### Minimum direct gap of Ge2TeSe (single layer) as a function of biaxial strain in its plane

Target for Ge2TeSe (single layer): minimum direct gap of 0.57 eV, tolerance 0.01 eV. The setting varied is biaxial strain in its plane. Calculations use PBEsol in GPAW 26.7.0. The grid of settings is fixed at -1.5, -0.75, 0, +0.75 and +1.5 %, so every run has to use one of these.

Starting at 0 %: 0.71 eV.

The value is above target. To find the direction, a second run at -0.75 % gives 0.65 eV.

Drawing a line through the last two results gives about -1.75 %. At -1.5 % the result is 0.58 eV.

This result is close enough to 0.57 eV, and the search ends.